**Selection of crystals that contain lanthanum by mean nearest-neighbour distance**

The objective is to find, among 11 crystals that contain lanthanum, a crystal whose mean nearest-neighbour distance is 2.47 Å within 0.04 Å. Each candidate is calculated separately with PBE+D3(BJ) in GPAW 26.7.0. The mean atomic masses of the candidates are known beforehand and are tabulated below.

```
candidate          structure  mean atomic mass (u)
LaLuTe6                 Amm2                 134.9
LaVSe4                 P-6m2                  84.3
LaAl4                 I4/mmm                  49.4
LaCuBi2Se5              P3m1                 112.8
LaBiS2O               P4/nmm                  85.6
LaSb               rock salt                 130.3
LaNbS4                    Cm                  60.0
LaBi               rock salt                 173.9
LaPb3             Cu3Au type                 190.1
LaMg               CsCl type                  81.6
LaAlO3      cubic perovskite                  42.8
```

The selection relies on a trend seen in earlier results for crystals that contain lanthanum: those with a higher mean atomic mass mostly have a larger mean nearest-neighbour distance.

The initial candidate is LaBiS2O, which gives 2.52 Å.

Since the result exceeds the target, the next candidate should have a lower mean atomic mass. This is LaMg (81.6 u), which gives 3.38 Å.

Contrary to the rule of thumb, the result for LaMg is further from the target than before. This shows that the mean atomic mass is not all that matters, and the search goes on. Since the result exceeds the target, the next candidate should have a lower mean atomic mass. This is LaAlO3 (42.8 u), which gives 2.05 Å.

A straight line through the last two results puts the target at a mean atomic mass of about 55.1 u. Of the remaining candidates, LaNbS4 comes nearest (60.0 u), and it gives 2.50 Å.

This crystal matches the target of 2.47 Å within the tolerance. The search ends after four runs.